At which biaxial strain in the (10-10) plane does the density of GaInBiSb (R3m) reach 6.24 g/cm³, within 0.02 g/cm³? PBEsol calculations in VASP answer this. The available settings are -1.5, 0, +1.5 and +3 %, and no others.

Starting point: 0 %, giving 6.45 g/cm³. So far the result is too high, and stretching a crystal usually lowers its density. The search therefore moves to +3 % and obtains 6.24 g/cm³. The result is close enough to 6.24 g/cm³, and the search ends here.